Using VASP 6.6.1 with PBE, I determine which of 13 films that contain cobalt has a density of states near the Fermi level of 1.20 states/eV per atom, to within 0.03 states/eV per atom, by calculating one candidate after another. For each candidate the mean nearest-neighbour distance is available from earlier calculations and is listed here.

```json
[
  {"candidate": "CoGe(110)", "crystal structure": "C2/m", "film": "3.6 Å", "mean nearest-neighbour distance (Å)": 2.277},
  {"candidate": "Co2Rh(10-10)", "crystal structure": "CdI2 type", "film": "9.0 Å", "mean nearest-neighbour distance (Å)": 2.445},
  {"candidate": "Sc2Co(101)", "crystal structure": "I4/mcm", "film": "8.4 Å", "mean nearest-neighbour distance (Å)": 2.562},
  {"candidate": "AlCo(10-11)", "crystal structure": "R-3m", "film": "9.3 Å", "mean nearest-neighbour distance (Å)": 2.429},
  {"candidate": "AlCo2Si2(0001)", "crystal structure": "P-3m1", "film": "18.5 Å", "mean nearest-neighbour distance (Å)": 2.307},
  {"candidate": "CoReP(010)", "crystal structure": "Pnma", "film": "3.8 Å", "mean nearest-neighbour distance (Å)": 2.290},
  {"candidate": "Fe3Co2Ni(100)", "crystal structure": "Cmmm", "film": "7.8 Å", "mean nearest-neighbour distance (Å)": 2.423},
  {"candidate": "CoNiAs2(11-20)", "crystal structure": "P-3m1", "film": "3.6 Å", "mean nearest-neighbour distance (Å)": 2.320},
  {"candidate": "Co3Ag(100)", "crystal structure": "I4/mmm", "film": "3.7 Å", "mean nearest-neighbour distance (Å)": 2.455},
  {"candidate": "Al3CoNiAg(11-20)", "crystal structure": "P3m1", "film": "8.4 Å", "mean nearest-neighbour distance (Å)": 2.483},
  {"candidate": "CoPdSi2(100)", "crystal structure": "P2_1", "film": "9.3 Å", "mean nearest-neighbour distance (Å)": 2.376},
  {"candidate": "CrFeCoSi(110)", "crystal structure": "F-43m", "film": "4.0 Å", "mean nearest-neighbour distance (Å)": 2.360},
  {"candidate": "Co2PdPt(110)", "crystal structure": "Pmmm", "film": "8.7 Å", "mean nearest-neighbour distance (Å)": 2.539}
]
```

In earlier results for films that contain cobalt, the ones with a larger mean nearest-neighbour distance have mostly shown a higher density of states near the Fermi level. This guides which candidate I try next.

I begin with Fe3Co2Ni(100) and obtain a density of states near the Fermi level of 0.95 states/eV per atom. The value is below the target. I move to Al3CoNiAg(11-20), whose mean nearest-neighbour distance is larger (2.483 Å), and obtain 0.61 states/eV per atom. The result for Al3CoNiAg(11-20) moved away from the target, against the rule of thumb. The mean nearest-neighbour distance is clearly not all that counts. I continue the search. Since the result falls short of the target, I choose Sc2Co(101), with a larger mean nearest-neighbour distance of 2.562 Å. It yields 1.21 states/eV per atom. This is the crystal sought. The search is complete.